Question: what pressure gives RuPbBi2O6 (Pmm2) a lattice parameter b of 6.88 Å, within 0.03 Å? Runs at several settings with r2SCAN in VASP answer it. Possible runs are restricted to the settings 0, 4, 8 and 12 GPa.

At 0 GPa the result is 7.34 Å. The value so far is too high. Since pressure usually shortens the lattice parameters, the next setting should lie on the side that corrects this, so the next run uses 8 GPa. It gives 6.88 Å. With this, the target 6.88 Å is met within the tolerance. The search is complete.